Of 17 crystals that contain indium, one was sought with a heat capacity at 300 K of 21.9 J/(K·mol of atoms), within 0.3 J/(K·mol of atoms). The heat capacity at 300 K was calculated candidate by candidate, using PET-OMAD-S in UPET.

Known beforehand, the mean atomic mass of each candidate is listed below.

| candidate | structure | mean atomic mass (u) |
|---|---|---|
| NaInS2 | R-3m | 50.5 |
| ScGaIn2N4 | R-3m | 50.0 |
| AlIn2Sb3 | I-4m2 | 103.7 |
| Al2InSbP2 | P3m1 | 58.7 |
| Lu3InC | Pm-3m | 130.3 |
| AlInP2 | R3m | 50.9 |
| GaIn2SbAs2 | I-4m2 | 95.2 |
| InBPN | P3m1 | 42.7 |
| AlGaInSb3 | Imm2 | 96.1 |
| InBO3 | R-3c | 34.7 |
| InP | rock salt | 72.9 |
| Sc2GaInN4 | R-3m | 41.3 |
| InSb | wurtzite | 118.3 |
| InP | zinc blende | 72.9 |
| Al3InSb4 | P-43m | 85.4 |
| Al3InAs4 | Pm | 61.9 |
| Li2InPt | F-43m | 80.9 |

For crystals that contain indium, earlier results showed mean atomic mass and heat capacity at 300 K rising together: where the mean atomic mass was higher, the heat capacity at 300 K was mostly higher as well. The candidates were chosen accordingly.

1. First candidate: Al2InSbP2. Its heat capacity at 300 K came out as 22.3 J/(K·mol of atoms).
2. The last result was above the target. Next was AlInP2, chosen for its lower mean atomic mass of 50.9 u, and it gave 21.8 J/(K·mol of atoms).

The value fell within the tolerance, so the search ended with this crystal.